The task is to find the biaxial strain in the (001) plane at which the mean nearest-neighbour distance of Si (Ia-3) reaches 2.3343 Å, within 0.0006 Å. We answer it with PET-OMAD-S calculations in UPET 0.3.1. Here the available settings are -2, -1, 0, +1 and +2 %, and results exist for no others.

At 0 %, the first run gives a value of 2.3393 Å.

The result up to now is too high. It is known that stretching a crystal usually moves its atoms apart, so the setting should be changed in that sense, and we therefore try −2 %, obtaining 2.3344 Å. The result agrees with 2.3343 Å to within the tolerance, and no further runs are needed.